## Finding the biaxial strain in the (010) plane that gives Ca2SiO4 (Pnma) a target band gap

We determine the biaxial strain in the (010) plane at which Ca2SiO4 (Pnma) has a band gap of 4.295 eV. The tolerance is 0.009 eV. Calculations use PBEsol as implemented in GPAW. Calculations are available only at -1.2, 0, +1.2 and +2.4 %.

We start at 0 %. This gives 4.246 eV. The first value is too low. To learn which way to move, we run at +1.2 %. This gives 4.186 eV. A linear estimate places the target near -1.0 %. The closest available setting is -1.2 %. The run gives 4.298 eV. This is within the tolerance, so no further run is needed.

A complete list of runs, in order of execution, follows.

| strain (%) | band gap (eV) |
|---|---|
| 0 | 4.246 |
| 1.2 | 4.186 |
| -1.2 | 4.298 |